### Search over share of La replaced by Y for a wanted lattice parameter c of La2TaNbO8 (C2)

For La2TaNbO8 (C2), the share of La replaced by Y was sought at which the lattice parameter c equals 5.178 Å, within 0.005 Å. The answer was obtained from r2SCAN calculations in VASP. Only 0, 25, 50, 75 and 100 % are available as settings for these runs.

A value of 5.111 Å was obtained from the first run, at 75 %.
Too low a value was obtained, and one run does not show which way to go. A second run at 100 % gave 5.076 Å.
A linear estimate from the last two runs puts the target at about 27 %, so the nearest setting available, 25 %, was used next. It gave 5.162 Å.
A straight line through the last two runs reaches the target at about 11 %. The nearest available setting, 0 %, was run next and gave 5.175 Å.
The tolerance is met by this value, so the search was concluded.